Among 16 crystals that contain bromine, which one has a volume per atom of 68.51 Å³, to within 0.80 Å³? Candidates are calculated one after the other with PBE+D3(BJ) in VASP. The table below gives the known mean atomic mass of every candidate.

```
candidate       structure  mean atomic mass (u)
WBrCl3O                P1                    64
ZnW2Br4             P-3m1                   108
KBr             rock salt                    60
Hf2Pd2Se2Br2O3         P1                    85
LiBr             wurtzite                    43
CrSBr                Pmmn                    55
Cs2AgBiBr6          Fm-3m                   106
HCBr3                P6_3                    51
CsBr            CsCl type                   106
Cs2Br           CdI2 type                   115
Se3Br              I4/mmm                    79
LiBr            rock salt                    43
MgBr2           CdI2 type                    61
WBr2Cl2              Cmmm                    83
AgBr            rock salt                    94
CaHBr              P4/nmm                    40
```

For crystals that contain bromine, previous results indicate that the volume per atom is mostly larger where the mean atomic mass is higher. The next candidate is chosen on this basis.

The first calculation is carried out for Hf2Pd2Se2Br2O3 and yields a volume per atom of 19.52 Å³. As the result is too low, a candidate with a higher mean atomic mass is taken next. For Cs2Br (115 u), the calculation gives 68.23 Å³. This crystal is therefore the one sought, and the search ends after two runs.